**Finding the share of Ge replaced by Si that gives BaGe2 (I4_1/amd) a wanted mean nearest-neighbour distance**

Question: at what share of Ge replaced by Si is the mean nearest-neighbour distance of BaGe2 (I4_1/amd) equal to 2.669 Å, within 0.005 Å? Method: PBEsol calculations with GPAW 26.7.0. Only the settings 0, 62.5, 87.5 and 100 % are available for runs.

A first run at 100 % gives 2.658 Å. The first result, taken at an end of the range, was too low. That leaves settings on one side only, so we go on with 62.5 %, which yields 2.698 Å. Draw a straight line through the last two results: it hits the target near 90 %. The nearest setting we can use is 87.5 %, and it gives 2.670 Å. That is close enough to the target of 2.669 Å, and we are done after three runs.

For reference, the table gives every run in the order in which it was done.

```
share replaced (%)  mean nearest-neighbour distance (Å)
100                                               2.658
62.5                                              2.698
87.5                                              2.670
```